Using PBEsol+D3(BJ) in GPAW 26.7.0, I searched for the biaxial strain in the (110) plane at which ZnTe (zinc blende) has a volume per atom of 26.482 Å³, with a tolerance of 0.020 Å³. Because the available runs cover just -1.5, -1, -0.5 and 0 %, the question can only be answered to the resolution of these settings.

I started at -1.5 %, which gives 26.320 Å³. It is known that stretching a crystal usually gives it more volume. As the result up to this point was too low, this pointed towards -1 %, which gave 26.477 Å³. This is within the tolerance, so the search ended here.